Among 13 crystals of space group Cmmm that contain nitrogen, we look for a density of 1.7 g/cm³, within 0.3 g/cm³. Calculations with PBE in VASP 6.6.1 test the candidates one after another. Known beforehand is the mean atomic mass of each candidate:

```
candidate  mean atomic mass (u)
Hf2TaN4                      85
ZnSn2N2                      66
Al5GaN6                      24
Al3N                         24
Sc3Hf2N                      84
HfNb2CN2                     67
ZrAl3N4                      29
In3PN2                       67
B5N                          11
ZrZnN                        57
HfN                          96
PN                           22
ZrNb2N3                      53
```

We can use a trend here. Earlier results for crystals of space group Cmmm that contain nitrogen show that the density is mostly higher where the mean atomic mass is higher. This points to the next candidate. The first candidate is Al3N. Its density comes out at 2.7 g/cm³. Above target, so the search turns to a lower mean atomic mass. B5N has 11 u and gives 1.7 g/cm³. Close enough. This is the crystal with a result near 1.7 g/cm³, and no more candidates are needed.